## Matching a target band gap within crystals that contain zirconium

Search among 10 crystals that contain zirconium for a band gap of 1.95 eV within 0.10 eV, calculating one candidate at a time with r2SCAN in GPAW.

Earlier calculations give the mean nearest-neighbour distance of each candidate:

```
candidate	structure	mean nearest-neighbour distance (Å)
ZrTiSn2O6	P4/mmm	2.15
ZrSi3Ge4	Cm	2.45
Zr2HfTiS8	C2/m	2.50
Zr3Hf3Si2O16	F222	1.90
NaLaZr2O6	Fm-3m	2.23
ZrTa2C3	Immm	2.25
CaZrTiPbO6	I-4	2.09
ZrTi3O8	Immm	1.97
ZrTiC	R3m	2.18
Cs2ZrI6	Fm-3m	3.17
```

Among crystals that contain zirconium, a larger mean nearest-neighbour distance has mostly gone with a smaller band gap in earlier results. The choice follows this.

Beginning with ZrTi3O8, the result is 2.37 eV. To bring the result down, CaZrTiPbO6 was tried, having a larger mean nearest-neighbour distance of 2.09 Å. It gives 2.90 eV. Contrary to the guide, CaZrTiPbO6 is further off. Mean nearest-neighbour distance alone does not set the result. Continuing. To bring the result down, ZrTa2C3 was tried, having a larger mean nearest-neighbour distance of 2.25 Å. It gives 0.00 eV. The last two results, joined by a straight line, reach the target at a mean nearest-neighbour distance of approximately 2.14 Å. The next candidate is therefore ZrTiSn2O6 (2.15 Å), giving 1.94 eV. That meets the target. The search ends with this crystal after four runs.